# Finding a crystal with a given net spin moment per atom among crystals that contain cobalt

Among 10 crystals that contain cobalt, the task is to identify a crystal whose net spin moment per atom equals 0.51 μB within 0.05 μB. Each candidate in turn is calculated with r2SCAN in GPAW 26.7.0.

The volume per atom of each candidate, known from earlier calculations, is listed in the table below.

| candidate | structure | volume per atom (Å³) |
|---|---|---|
| Co3InN | Pm-3m | 11.217 |
| Co2Ni | CdI2 type | 10.700 |
| TiCo2SnO6 | R3 | 10.795 |
| CoNi2Pt3Si3 | I-4m2 | 14.493 |
| VCo | CsCl type | 12.179 |
| Al2CoPt | Heusler | 13.198 |
| Mn2CoNi | P4/mmm | 12.052 |
| Co12W | Im-3 | 11.605 |
| Hf2CoPd | Heusler | 17.178 |
| CoH4Cl2O2 | C2/m | 11.903 |

The choice was guided by a trend seen in earlier results for crystals that contain cobalt, namely that a larger volume per atom mostly comes with a smaller net spin moment per atom.

1. As a starting point, Mn2CoNi is calculated, giving a net spin moment per atom of 2.26 μB.
2. As this is above the target, the next candidate is CoNi2Pt3Si3, whose volume per atom of 14.493 Å³ is larger. Its calculation yields 0.16 μB.
3. As this is below the target, the next candidate is Al2CoPt, whose volume per atom of 13.198 Å³ is smaller. Its calculation yields 0.32 μB.
4. This is too low, so a crystal with a smaller volume per atom is tried next: VCo, whose volume per atom is 12.179 Å³. It gives 0.98 μB.

After four runs, the search stops here. The volume per atom of the wanted crystal should lie between 12.179 Å³ and 13.198 Å³, as follows from the results gathered so far and from the rule used to guide the search. No untried candidate has a volume per atom in this range, and the nearest value found was 0.32 μB for Al2CoPt.